This search aimed to find the biaxial strain in the (010) plane that brings the density of Ti2Nb3CN4 (Immm) to 7.38 g/cm³, within 0.02 g/cm³. All runs used PET-OMAD-S in UPET 0.3.1. The possible settings were -1.2, 0, +1.2 and +2.4 %, and runs were restricted to these.

A first run was made at 0 % and gave 7.23 g/cm³. Because stretching a crystal usually lowers its density and the last result was too low, the next setting followed directly: -1.2 %. Its run gave 7.37 g/cm³. With that, the target was met and the search was closed.